Finding the pressure that gives GaAs (zinc blende) the wanted band gap

Here the target is a band gap of 2.27 eV for GaAs (zinc blende), within 0.02 eV, and the quantity we vary is the pressure. Calculations are done with PBE0 in VASP 6.6.1. The structures used here were not relaxed with the same method: they had been relaxed with PBEsol beforehand. Keep in mind that calculations are available only at 0, 1, 2 and 3 GPa, so the answer has to be one of these settings.

At 2 GPa, the first calculation yields 2.16 eV.
This is too low, and one run does not tell us which way to go. A second run at 0 GPa gives 1.93 eV.
The linear estimate through the last two runs is about 3.0 GPa. At 3 GPa, the nearest setting available, the result is 2.27 eV.
That is close enough to the target of 2.27 eV, and the search ends after three runs.